**Tuning KBe2BO3F2 (R-3c) to a target minimum direct gap by way of the strain along [0001] under uniaxial stress**

The question is at which strain along [0001] under uniaxial stress the minimum direct gap of KBe2BO3F2 (R-3c) comes to 6.09 eV, within 0.01 eV. It is settled by PBEsol calculations run in VASP. Calculations are available at -1.2, 0, +1.2 and +2.4 % and at no other settings.

The first run, at 0 %, gives 6.16 eV. Too high. With one point the direction is unknown, so the next run is at -1.2 %, giving 6.22 eV. Drawing a straight line through the last two results puts the target near +1.4 %. Next run at +1.2 %, the nearest available, gives 6.10 eV. Target reached within the tolerance after three runs, so no further runs are needed.